**Dependence of the strain normal to the plane of GaInO3 (R3c) on biaxial strain in the (0001) plane**

Aim: to find the biaxial strain in the (0001) plane at which the strain normal to the plane of GaInO3 (R3c) reaches -1.913 %, within 0.200 %. Method: MACE-MPA-0 calculations in MACE 0.3.16. The available settings are limited to -3, -1.5, +1.5 and +3 %, and each run uses one of these.

The first run is made at -3 % and gives 2.624 %. At this stage the result is too high, and a crystal that is stretched in a plane usually gets thinner across it. Setting -1.5 % is therefore run next. It gives 1.282 %. Estimate (straight line through the last two runs): about +2.1 %. Next run at +1.5 %, nearest available. Result: -1.216 %. The last two runs, joined by a straight line, place the target at about +2.3 %. At +3 %, the nearest setting available, the result is -2.379 %. At this point the search stops without success. The results for the adjacent settings +1.5 % and +3 % lie on either side of the target of -1.913 %, but neither is within the tolerance. Setting +3 % is the closer, with -2.379 %. Drawing a straight line between the two results gives about +2.4 % for the target.

For reference, the complete set of runs is given below in the order of execution.

```
strain (%)  normal strain (%)
-3                      2.624
-1.5                    1.282
1.5                    -1.216
3                      -2.379
```